# Control of the minimum direct gap of MgTe (wurtzite) through the thickness of a film with (10-10) faces

To find the thickness of a film with (10-10) faces that gives MgTe (wurtzite) a minimum direct gap of 3.532 eV within 0.020 eV, I ran a series of r2SCAN calculations with GPAW. I could run the calculations only at the following settings: 4, 7.9, 11.9 and 15.8 Å.

The first run, at 7.9 Å, gave 3.129 eV. The result lay below the target, and with only one run the direction was unclear. A run at 11.9 Å gave 3.094 eV. That step took the value away from the target. The next run was at 4 Å, on the opposite side, and gave 3.535 eV. Since this value lies within the tolerance, no further runs were needed, and the search took three runs in total.